## Finding a crystal with a chosen Fermi velocity among crystals that contain copper

The question is which of 12 crystals that contain copper has a Fermi velocity of 4.22 ×10⁵ m/s, within 0.20 ×10⁵ m/s. I calculate the Fermi velocity for one candidate at a time with LDA in VASP.

For each candidate the volume per atom is available from earlier calculations and is listed here.

| candidate | structure | volume per atom (Å³) |
|---|---|---|
| NiCuBC | Amm2 | 8.111 |
| CuIr | Cmmm | 12.996 |
| YCu | CsCl type | 19.441 |
| NiCu2Sn | P-6m2 | 14.956 |
| Cu3Sn | Fm-3m | 13.482 |
| CuSnSb2 | R3m | 28.127 |
| CoNiCuPt | Pmmm | 11.594 |
| Al2CuAg | P4mm | 14.473 |
| Cu3Sb | Fm-3m | 14.014 |
| Cu2AgSb | F-43m | 15.684 |
| NiCuRu | Imm2 | 11.482 |
| TiCu | Pmma | 13.198 |

In earlier results for crystals that contain copper, the ones with a larger volume per atom have mostly shown a higher Fermi velocity. This guides which candidate I try next.

1. Run 1: NiCuBC, with a Fermi velocity of 3.45 ×10⁵ m/s.
2. Since the result falls short of the target, I choose CoNiCuPt, with a larger volume per atom of 11.594 Å³. It yields 2.51 ×10⁵ m/s.
3. With CoNiCuPt, the value moved away from the target. This shows that the volume per atom is not the only thing that counts. I continue. With the result below the target, I go to a larger volume per atom and calculate Al2CuAg (14.473 Å³). It gives 8.69 ×10⁵ m/s.
4. I estimate with a straight line through the last two results that the target lies at a volume per atom of about 12.391 Å³. The nearest remaining candidate, CuIr (12.996 Å³), gives 4.33 ×10⁵ m/s.

This crystal is the one I was looking for, so the search ends here.